### Band gap of MgZnSi2O6 (Cm) as a function of biaxial strain in the (100) plane

At which biaxial strain in the (100) plane does the band gap of MgZnSi2O6 (Cm) equal 3.779 eV, within 0.005 eV? LDA calculations in SIESTA are used to answer this. Runs are available at 0, +0.5, +1 and +1.5 % and at no intermediate or further settings.

A first run at 0 % results in 3.793 eV. The first run used a setting at one end of the available range, and the result was too high. Only settings on one side are therefore left, and +1 % was run next. It gave 3.739 eV.

The target falls between the values at 0 % and +1 %. The intermediate setting +0.5 % gives 3.767 eV. The results for the neighbouring settings 0 % and +0.5 % enclose 3.779 eV, but both miss it by more than the tolerance. The search therefore finds no suitable setting. The closest value is 3.767 eV for +0.5 %, and a straight line between the two results gives about +0.27 %.